We look for the biaxial strain in the (100) plane that brings the strain normal to the plane of CrMoSi2 (P2_1) to 2.3 % within 0.2 %, using CHGNet 0.3.0 in the chgnet package. The set of possible settings consists of -1.6, -0.8, +0.8 and +1.6 % and nothing in between.

The first run, at +0.8 %, gives -1.1 %. The current result is too low. We use the fact that a crystal that is stretched in a plane usually gets thinner across it and choose -0.8 % as the next setting. This run gives 1.2 %. The last two runs, joined by a straight line, reach the target near -1.57 %. The run at -1.6 %, the nearest setting, returns 2.4 %. We accept this result, since it falls within the tolerance around the target 2.3 %. The search ends after three runs.